This search seeks the biaxial strain in the (001) plane for which the band gap of CdS (zinc blende) equals 2.025 eV within 0.010 eV. All runs are HSE06@PBE calculations in GPAW. Before these calculations, the structures were relaxed with PBEsol. Only the settings 0, +1.5, +3 and +4.5 % are available for calculation.

The first run, at +1.5 %, gives 1.935 eV. This is below the target. Since one run gives no direction, a second is made at +4.5 %. The result is 1.782 eV. A linear estimate from the last two runs places the target near -0.3 %. The run at 0 %, the nearest available setting, gives 2.026 eV. This is within the tolerance. The search is complete.